At which biaxial strain in the (001) plane does the in-plane stress of Si2CN4 (Aea2) reach 4.7 GPa, within 0.8 GPa? We answer this with PBEsol calculations in GPAW 26.7.0. Runs are restricted to -2.4, -1.2, +1.2 and +2.4 %, and no other settings can be requested.

We start at -1.2 % and obtain -4.0 GPa.

So far the result is too low. It is known that more stretching needs more tensile stress, so +2.4 % is the next setting to try. It gives 9.5 GPa.

A straight line through the two latest runs hits the target near +1.1 %, so the next run is at +1.2 %. It gives 4.8 GPa.

This meets the target of 4.7 GPa within tolerance, and the search ends after three runs in total.